The aim is the pressure at which the minimum direct gap of ZnH6C2 (P2_1/c) comes to 4.42 eV, within 0.01 eV. The runs use PBEsol+D3(BJ) in VASP 6.6.1. Before these calculations, all structures had been relaxed with r2SCAN+D3(BJ). No setting other than 0, 0.5, 1 and 2 GPa can be run.

Run one, at 0.5 GPa: 4.37 eV. Below the target, and with one run the way to go is unclear. The run at 0 GPa gives 4.42 eV. This is within the tolerance, so the search ends.